## Matching a chosen band gap within crystals of space group C2 that contain arsenic

A band gap of 0.8 eV, to within 0.1 eV, is wanted from among 13 crystals of space group C2 that contain arsenic. The band gap is worked out in GPAW 26.7.0 with HSE06@PBE, one crystal at a time. Before these calculations, each structure was relaxed using PBEsol.

The candidates, with their known mean atomic mass:

```
candidate       mean atomic mass (u)
Al2Ga2In2SbAs5                    77
AlAgAs2P2                         58
Al5Ga2As7                         57
Cd2AsP3                           65
Al3In2As5                         69
MgZnAs2O7                         32
AlGaInSbAs2                       81
Al2Ga2SbAsP2                      57
Mg2Si2AsP3                        34
Al6SbAs2P3                        44
Cd2As3P                           80
AlGaIn2As2P2                      67
AlGa2As2P                         58
```

Earlier results suggest a rule for crystals of space group C2 that contain arsenic. Those with a higher mean atomic mass mostly show a smaller band gap, and the next candidate is picked accordingly.

1. Starting with Al2Ga2In2SbAs5, the result is 1.0 eV.
2. Too high. The next candidate should have a higher mean atomic mass, so Cd2As3P (80 u) is tried. It gives 1.0 eV.
3. That is too high, so next comes a crystal with a higher mean atomic mass: AlGaInSbAs2, at 81 u. It gives 0.9 eV.

The crystal matches the target of 0.8 eV, so no further crystals need checking.